**Finding the thickness of a film with (001) faces that gives ZrSi2 (Cmcm) a wanted work function**

The question is which thickness of a film with (001) faces gives ZrSi2 (Cmcm) a work function of 4.36 eV, to within 0.01 eV, and it is answered by r2SCAN calculations in VASP. The calculations use crystal structures that had already been relaxed with another method, PBEsol. Calculations are available only at 3.7, 5.5, 7.3 and 9.1 Å, so the answer has to be chosen from among these settings.

We begin at 5.5 Å and obtain 4.31 eV. The result falls short of the target, and one run cannot tell us which way to go. A second run at 3.7 Å gives 4.15 eV. The direction was wrong. Going to the other side, to 7.3 Å, yields 4.34 eV. The last step went the right way but not far enough, so the next run is at 9.1 Å, further on. It gives 4.37 eV. With this result inside the tolerance, the search is finished.